I wanted one of 10 crystals of three elements with a Debye temperature of 447 K, within 9 K. The candidates were calculated one by one with PBEsol in VASP.

For each candidate, the mean atomic mass is already available:

```
candidate     structure  mean atomic mass (u)
CaPd2Ge2         I4/mmm                 79.64
LaMg2Al3         P6/mmm                 44.74
Zn4TeS3           P-43m                 60.66
Zn3Te2Se           P3m1                 88.39
In2BiP            P-4m2                117.40
RuMoSi     half-Heusler                 75.03
Sr2PI              R-3m                 83.28
AlBiO3              R3c                 56.79
Zr2AlB6            R-3m                 30.48
LaScAs2          P4/mmm                 83.43
```

Earlier results for crystals of three elements show that a higher mean atomic mass mostly goes with a lower Debye temperature, so that's a useful guide for picking the next candidate. First up: Zn4TeS3, with a Debye temperature of 307 K. Since the result is below the target, I picked a crystal with a lower mean atomic mass, LaMg2Al3 with 44.74 u, and got 405 K. From the last two results, a linear estimate gives a mean atomic mass of about 37.92 u. Of the remaining crystals, Zr2AlB6 is nearest with 30.48 u. Its result is 934 K. After three runs, I have to report that the search came up empty. The results and the search rule both point to a mean atomic mass somewhere between 30.48 u and 44.74 u, and there's no untried candidate in that interval. LaMg2Al3's value of 405 K was the nearest we got.